The band gap of crystals of space group Fmmm that contain chlorine: looking for a target value

Which of 8 crystals of space group Fmmm that contain chlorine has a band gap of 1.48 eV, within 0.03 eV? To find out, the band gap was calculated for one candidate after another with PBEsol in VASP.

For each of the candidates, the volume per atom is known from previous calculations. These values are given below.

| candidate | volume per atom (Å³) |
|---|---|
| Cs2Pb2Br3Cl3 | 37.90 |
| Cs3KPd2Cl8 | 34.18 |
| CsK3Pd2Cl8 | 30.50 |
| Al2Cl3F3 | 17.27 |
| Cd3Br2Cl2F2 | 28.25 |
| Cs2Pb2IBr2Cl3 | 39.20 |
| Cs2AgAuBr2Cl4 | 30.00 |
| Cs2Pb2I3Br2Cl | 43.63 |

In earlier results for crystals of space group Fmmm that contain chlorine, the volume per atom and the band gap mostly move in opposite directions, with a larger volume per atom going with a smaller band gap, and this guided the choice.

The search started with Al2Cl3F3, giving a band gap of 2.19 eV. Since the result is too high, I moved to Cd3Br2Cl2F2, whose volume per atom is larger at 28.25 Å³, and this gives 2.10 eV. As this is too high, a crystal with a larger volume per atom was needed, and Cs2Pb2Br3Cl3, at 37.90 Å³, gives 1.50 eV. This lies close enough to the target of 1.48 eV, so the search ended with this crystal after three runs.